The question here is at which pressure the minimum direct gap of AlH3 (R-3c) reaches 3.01 eV, within 0.03 eV. We answer it with revPBE calculations in FLEUR MaX-R8.1. All geometries were relaxed with PBEsol beforehand. Only a fixed set of settings is available for runs, namely 0, 1.5, 3, 4.5 and 6 GPa.

The first run, at 0 GPa, gives 2.81 eV. With the first run at one end of the range and its value too low, the remaining choices all lie on one side. Running 1.5 GPa gives 3.02 eV.

This is close enough to the target of 3.01 eV, which ends the search after two runs. Interpolating between the runs, we would expect exactly 3.01 eV at about 1.43 GPa.